Goal: which of 11 crystals that contain oxygen has a band gap of 2.3 eV, within 0.2 eV? Band gap calculated one candidate at a time, with PBE in ABINIT. Geometry came from an earlier relaxation with PBEsol, not with the method used here.

Candidates and their mean atomic mass, known in advance:

```
candidate           mean atomic mass (u)
GaIn3Cu4O8 (C2/m)                  49.77
SiC3O8 (C2)                        16.01
AlGa2InO6 (P-3m1)                  37.72
ScAlGaInO6 (R3)                    35.25
TaPO4 (Cmmm)                       45.99
Na2HfMoO6 (R3)                     41.64
Hf2TiSnO8 (Cm)                     54.30
SiO2 (Pna2_1)                      20.03
BaTi2SnO6 (Fm-3m)                  44.78
WSnO5 (Pm)                         54.65
ScTaSn2O6 (P4/mmm)                 55.93
```

For crystals that contain oxygen, a higher mean atomic mass mostly goes with a smaller band gap. That is from earlier results. We use it to pick the next candidate.

1. First candidate: TaPO4. Band gap: 0.0 eV.
2. This is below the target, so a crystal with a lower mean atomic mass is next: ScAlGaInO6, with 35.25 u. It gives 3.2 eV.
3. Linear estimate: mean atomic mass near 38.27 u. Nearest remaining candidate is AlGa2InO6, at 37.72 u. Got 2.3 eV.

The crystal we looked for is found. The search ends.